## Screening crystals that contain indium by elastic constant C11

Which crystal, of 11 crystals that contain indium, reaches an elastic constant C11 of 80.04 GPa, within 8.00 GPa? Candidates are calculated singly with MACE-MPA-0 in MACE. Each candidate's volume per atom is already known from earlier calculations, as listed below.

```json
[
  {"candidate": "InS (rock salt)", "volume per atom (Å³)": 22.6},
  {"candidate": "LaSc2InO6 (R3)", "volume per atom (Å³)": 14.6},
  {"candidate": "ScIn2BiO6 (P-3m1)", "volume per atom (Å³)": 14.5},
  {"candidate": "Sc4InN5 (R-3m)", "volume per atom (Å³)": 11.8},
  {"candidate": "ThInIr (P-62m)", "volume per atom (Å³)": 22.9},
  {"candidate": "MgIn2SnO6 (P-6m2)", "volume per atom (Å³)": 13.2},
  {"candidate": "In3Cu2Au4Pd3 (P3m1)", "volume per atom (Å³)": 20.1},
  {"candidate": "InSb (zinc blende)", "volume per atom (Å³)": 36.1},
  {"candidate": "Li2GaInS4 (I-4)", "volume per atom (Å³)": 22.0},
  {"candidate": "InCoAgPd3 (P3m1)", "volume per atom (Å³)": 16.1},
  {"candidate": "YIn2BN4 (I4/mmm)", "volume per atom (Å³)": 12.6}
]
```

The choice is guided by earlier results for crystals that contain indium: where the volume per atom is larger, the elastic constant C11 is mostly lower.

First: InCoAgPd3. Result: 194.96 GPa. Since the value is too high, ThInIr is tried next for its larger volume per atom of 22.9 Å³. It gives 165.39 GPa. Above the target. InSb has a larger volume per atom, 36.1 Å³, and gives 52.42 GPa. After three runs, no match has been found. The results and the guiding rule place the volume per atom of the wanted crystal between 22.9 Å³ and 36.1 Å³, but no untried candidate lies in that interval. The nearest value came from InSb: 52.42 GPa.